Finding the pressure at which Li2O (antifluorite) reaches a target Young's modulus

The question addressed here is which pressure brings the Young's modulus of Li2O (antifluorite) to 181.5 GPa, to within 2.0 GPa, and it is answered by a series of PBEsol calculations with VASP. The setup permits computations at 0, 2.5, 5 and 10 GPa, and no further settings are included in the series.

The search opens with a run at 5 GPa, which gives 192.8 GPa. Because the value is too high and the direction of the change is not yet known, a second calculation is carried out at 10 GPa, giving 212.5 GPa. A linear estimate based on the two latest runs puts the target near 2.1 GPa. Running at 2.5 GPa, the nearest available setting, we obtain 181.5 GPa. That is close enough to the target, so the search stops at this point, having taken three runs.